Target: a formation energy of -2.3559 eV/atom ± 0.1000 eV/atom, sought among 15 crystals of four elements. Each candidate is a separate PBE calculation in CP2K.

For each candidate, the volume per atom is already known from earlier calculations and is given here.

```
candidate              volume per atom (Å³)
GaIn2AsN2 (Imm2)                     18.356
AlGaB2P4 (Pmm2)                      16.464
Zr2HfCN2 (Immm)                      12.359
GaInGeS4 (I-4m2)                     20.869
SrHfAl2O6 (P4/mmm)                   10.239
ZrCoPt2Si4 (Pm)                      15.072
CsNaTa2O6 (P4/mmm)                   13.204
TiPd2PtGe2 (P2/m)                    15.826
ZnCd2HgS4 (P3m1)                     24.847
GaAuAsCl (I2_12_12_1)                28.018
La2FeBiO6 (R-3)                      15.107
Zr2HfCN2 (P3m1)                      12.360
ReWMoO9 (P2/m)                       15.012
TiNbV2S8 (Cmm2)                      18.801
TiW2SnS8 (C2/m)                      21.431
```

The choice was guided by earlier results for crystals of four elements: where the volume per atom is larger, the formation energy is mostly higher as well.

1. The first candidate is TiW2SnS8, with a formation energy of -0.6920 eV/atom.
2. To bring the value down, a candidate with a smaller volume per atom is needed. CsNaTa2O6, whose volume per atom is 13.204 Å³, gives -2.5663 eV/atom.
3. Taking the last two results as points on a straight line places the target at a volume per atom near 14.128 Å³. With 15.012 Å³, ReWMoO9 is the nearest remaining candidate. It gives -1.9077 eV/atom.

The search ended without a match. On the results gathered and the rule that guided the search, the wanted crystal should have a volume per atom between 13.204 Å³ and 15.012 Å³, but none of the untried candidates falls in that range. The closest result was that of CsNaTa2O6, at -2.5663 eV/atom.